## Biaxial strain in the (001) plane needed for a given mean nearest-neighbour distance in RbKY2Cd2As4 (Cm)

Which biaxial strain in the (001) plane gives RbKY2Cd2As4 (Cm) a mean nearest-neighbour distance of 2.8337 Å, to within 0.0020 Å? PET-OMAD-S+D3(BJ) runs in UPET settle this. Runs are possible only at the following settings: -1.5, 0, +1.5 and +3 %.

The first run, at 0 %, gives 2.8151 Å. +3 % is chosen next, because the value is too low and stretching a crystal usually moves its atoms apart. It gives 2.8403 Å. With the target between the results at 0 % and +3 %, the next setting is +1.5 %, giving 2.8339 Å. That is within the tolerance. The search stops here, after three runs. Interpolation between the runs puts exactly 2.8337 Å at about +1.48 %.